Search for a target ionisation energy among sheets that contain tungsten

The ionisation energy of 12 sheets that contain tungsten is calculated one candidate at a time, with PBE+D3(BJ) in VASP 6.6.1, until one comes within 0.030 eV of 5.050 eV. The table below lists the mean nearest-neighbour distance of each candidate as obtained in earlier calculations.

```
candidate                     form  mean nearest-neighbour distance (Å)
WMo2Se2S4             single layer                                 2.43
WSe2       turned 180°, Se over Se                                 2.54
WS2                       3 layers                                 2.41
WMo2Se6               single layer                                 2.53
V2WMoO10                  2 layers                                 1.73
W2Se3S                single layer                                 2.47
W5Se4S6               single layer                                 2.44
W2SeS3                single layer                                 2.43
WMoSe2S2              single layer                                 2.45
WMoO4                 single layer                                 2.04
WMoTe4                    3 layers                                 2.72
WSeS                  single layer                                 2.46
```

For sheets that contain tungsten, a larger mean nearest-neighbour distance has in earlier results usually been accompanied by a lower ionisation energy. The next candidate was selected accordingly.

Starting with V2WMoO10, the calculated value is 5.879 eV. This result is too high, so a crystal with a larger mean nearest-neighbour distance is taken next: WMoO4, with 2.04 Å. It gives 6.567 eV. The result for WMoO4 moved away from the target, contrary to the rule of thumb, so the mean nearest-neighbour distance does not alone determine the outcome. The search continues. Since the result is too high, WMoTe4 is chosen next for its larger mean nearest-neighbour distance of 2.72 Å. Its calculated value is 4.620 eV. A linear estimate from the last two results places the target near a mean nearest-neighbour distance of 2.57 Å. The closest remaining candidate is WSe2 (2.54 Å), which gives 5.061 eV. This crystal is therefore the one sought.